Exercise: at which shear strain between [11-20] and [1-100] does the mean nearest-neighbour distance of B2PN (P3m1) reach 1.6759 Å, within 0.0010 Å? Calculations with PBEsol in Quantum ESPRESSO answer this. The search is restricted to 0, +1.8, +3.6 and +5.4 %, since no other settings can be run.

Start at +5.4 %: the result is 1.6689 Å.
Too low already at the end setting: this leaves only the settings on one side. Trying +1.8 % next gives 1.6822 Å.
The last two runs, joined by a straight line, meet the target at about +3.5 %. At +3.6 %, the nearest setting, the result is 1.6754 Å.
Close enough to 1.6759 Å, within the tolerance. Done.